We search 8 crystals that contain cobalt for one with a transverse speed of sound of 4.438 km/s within 0.040 km/s, calculating transverse speed of sound with PBEsol in the unnamed code for one candidate at a time.

From earlier calculations, the candidates have the following volumes per atom:

| candidate | structure | volume per atom (Å³) |
|---|---|---|
| ZrTiCo2As2 | P-4m2 | 15.1 |
| GaFeCo2 | Heusler | 11.2 |
| InFeCo2 | Heusler | 12.7 |
| LiCo2Si | Heusler | 9.8 |
| CoSnPb | Ima2 | 19.0 |
| CoPtSi2 | Pmc2_1 | 13.1 |
| AlFeCo2 | Heusler | 11.1 |
| ZnFe2Co4Si | P4/mmm | 10.8 |

Among crystals that contain cobalt, previous calculations indicate that those with a larger volume per atom mostly have a lower transverse speed of sound, which is used to select the next candidate.

The search starts with GaFeCo2: 3.307 km/s. The result is too low. Next is a crystal with a smaller volume per atom: LiCo2Si, with 9.8 Å³. It gives 4.444 km/s. This crystal meets the criterion. The search ends after two runs.